Our aim is to find the biaxial strain in the (0001) plane at which Al3In3As2N4 (P3m1) has an in-plane stress of −1.326 GPa, within 0.200 GPa. To this end we carry out a series of MACE-MPA-0 calculations in MACE 0.3.16. In answering this, we are restricted to the settings at which a run can be made, namely -1.5, -0.75, +0.75 and +1.5 %.

We begin at +0.75 %, where the calculation yields 1.186 GPa. To correct a value that is too high, we use the fact that more stretching needs more tensile stress. It points to −1.5 % as the next setting, for which we find −2.537 GPa. By a linear estimate from the last two runs, the target should lie at about −0.77 %. The run at −0.75 %, the nearest setting available, gives −1.236 GPa. That falls within the tolerance, so no further runs are needed, and the search is complete after three runs.